There are 9 crystals of space group I4mm to choose from. The target is an elastic constant C11 of 108 GPa, with a tolerance of 10 GPa. The candidates are calculated one after another with PET-OMAD-S in UPET 0.3.1.

The table below lists the mean nearest-neighbour distance of each candidate. These values come from earlier calculations.

```json
[
  {"candidate": "Pt6GeSb", "mean nearest-neighbour distance (Å)": 2.721},
  {"candidate": "YSc3InN5", "mean nearest-neighbour distance (Å)": 2.229},
  {"candidate": "SrMg2ZnIn", "mean nearest-neighbour distance (Å)": 2.879},
  {"candidate": "LaGa3Pt", "mean nearest-neighbour distance (Å)": 2.610},
  {"candidate": "ZrIrSi3", "mean nearest-neighbour distance (Å)": 2.428},
  {"candidate": "Zn4PbSe2S3", "mean nearest-neighbour distance (Å)": 2.453},
  {"candidate": "HfTi3Ge2", "mean nearest-neighbour distance (Å)": 2.664},
  {"candidate": "SrPdGe3", "mean nearest-neighbour distance (Å)": 2.646},
  {"candidate": "ZrHf2C2N", "mean nearest-neighbour distance (Å)": 2.278}
]
```

We use a trend to guide the search. For crystals of space group I4mm, earlier results link a larger mean nearest-neighbour distance to a lower elastic constant C11 in most cases.

First, ZrIrSi3 is calculated. The result is 197 GPa.

The value lies above the target. A crystal with a larger mean nearest-neighbour distance is therefore next. This is LaGa3Pt, at 2.610 Å. The result is 120 GPa.

I drew a straight line through the last two results. It meets the target at a mean nearest-neighbour distance of roughly 2.638 Å. SrPdGe3 is nearest to this, with 2.646 Å, and gives 104 GPa.

The result lies within the tolerance. This crystal is the answer, found after three runs.